This work finds, by WC calculations with FLEUR, the strain along [11-20] under uniaxial stress for which the band gap of SiC (wurtzite) equals 1.957 eV to within 0.020 eV. Crystal structures were relaxed beforehand with PBEsol. We considered exclusively the values -2.25, -1.5, -0.75 and 0 %.

At 0 %, the initial calculation yields 2.163 eV. An initial calculation at the limit of the range gave a value above the target. Only settings in one direction are therefore left, and −0.75 % follows with 2.085 eV. Next comes −2.25 %, the setting closest to the linear estimate of about −1.98 %. It gives 1.915 eV. The results at −2.25 % and −0.75 % bracket the target. At −1.5 %, between them, the value is 2.002 eV. The search ends without a match. Results for −2.25 % and −1.5 %, which are adjacent settings, bracket the target of 1.957 eV, but both fall outside the tolerance. Of the two, −2.25 % comes closest at 1.915 eV. Linear interpolation places the target near −1.89 %.

Below, the runs appear in the order in which they were made.

```
strain (%)  band gap (eV)
0                   2.163
−0.75               2.085
−2.25               1.915
−1.5                2.002
```